This section describes how I searched for the share of S replaced by Te at which the density of CdS (zinc blende) equals 5.65 g/cm³ within 0.04 g/cm³, with calculations at the PBEsol level in GPAW. Only 0, 25, 50, 75 and 100 % can be used as settings.

I started at 100 %, which gives 5.89 g/cm³. First run: an extreme setting, and the value is too high. There is nothing further out in that direction, so the search moves the other way. 75 % gives 5.73 g/cm³. The change was in the right direction but too small. Going further, to 25 %, gives 5.23 g/cm³. Because the results at 25 % and 75 % lie on either side of the target, I tried 50 % next. This gives 5.51 g/cm³. The search ends without a setting inside the tolerance. Settings 50 % and 75 % are neighbours and bracket the target of 5.65 g/cm³, yet both miss it. I report 75 % as the closest, giving 5.73 g/cm³, and a linear interpolation between 50 % and 75 % places the target at roughly 66 %.